Target: a mean nearest-neighbour distance of 2.620 Å (tolerance 0.001 Å) for CaPd2As2 (I4/mmm), adjusted through the biaxial strain in the (001) plane. Method: PBEsol, VASP 6.6.1. Calculations are available only at -4.5, -3, -1.5 and 0 %.

The search starts at -4.5 %, with a result of 2.615 Å. The result is too low. The side of the next step is fixed by the fact that stretching a crystal usually moves its atoms apart, and the run at -1.5 % gave 2.628 Å. Drawing a straight line through the last two points places the target at about -3.3 %. The run at -3 %, the nearest available setting, gives 2.620 Å. This value lies within the tolerance of the target, and the search stops here.

The complete set of runs, in the order performed, is given in the following table.

```
strain (%)  mean nearest-neighbour distance (Å)
-4.5                                      2.615
-1.5                                      2.628
-3                                        2.620
```